At which biaxial strain in the (10-10) plane does the mean nearest-neighbour distance of Zn2GeSnO6 (R3) come to 1.944 Å, to within 0.001 Å? We answer this question with PBEsol calculations in VASP. Runs may be carried out at -0.8, 0, +0.8 and +1.6 %, and at no other settings.

At +1.6 %, the initial run gives 1.951 Å. As the value found so far is too high and stretching a crystal usually moves its atoms apart, the search continues with +0.8 %. The result at this setting is 1.947 Å. From a linear estimate based on the last two runs, the target should be reached at about +0.20 %. The run at 0 %, the nearest possible setting, gives 1.944 Å. This value is close enough to 1.944 Å, and the search is complete after three runs.